**Finding a crystal with a given minimum direct gap among films that contain aluminium**

Calculations with PBEsol in CP2K were used to find, among 12 films that contain aluminium, one whose minimum direct gap is 1.963 eV, within 0.200 eV. One candidate was calculated at a time. From earlier calculations, the following values of mean nearest-neighbour distance are available for the candidates:

| candidate | crystal structure | film | mean nearest-neighbour distance (Å) |
|---|---|---|---|
| Sc5AlN6(10-10) | P31m | 5.4 Å | 2.0166 |
| Al2GaIn2P5(11-20) | R3m | 4.0 Å | 2.3489 |
| TaAlO4(001) | P2/c | 4.9 Å | 1.8327 |
| AlAs(11-20) | wurtzite | 6.1 Å | 2.4564 |
| Al2GaAs2P(11-20) | P3m1 | 4.0 Å | 2.3690 |
| AlInSbP(11-20) | P3m1 | 8.5 Å | 2.5111 |
| AlIn2As2P(010) | Imm2 | 6.2 Å | 2.5345 |
| AlPO4(110) | C222_1 | 5.1 Å | 1.5866 |
| VAlO4(100) | I-4m2 | 5.5 Å | 1.7667 |
| Al2O3(0001) | R-3c | 10.8 Å | 1.8164 |
| LiAlBr4(100) | Cmmm | 12.6 Å | 2.4709 |
| AlN(0001) | P6_3/mmc | 10.5 Å | 1.9156 |

Among films that contain aluminium, earlier results indicate that the minimum direct gap is mostly smaller where the mean nearest-neighbour distance is larger. This served as a guide in the search.

For AlPO4(110), the first candidate, the minimum direct gap came out as 5.692 eV. Too high a result was obtained, and the next candidate, Al2GaIn2P5(11-20), was picked for its larger mean nearest-neighbour distance of 2.3489 Å. Its result is 2.096 eV. This lies within the tolerance, and the search was stopped after two runs, with this crystal as the result.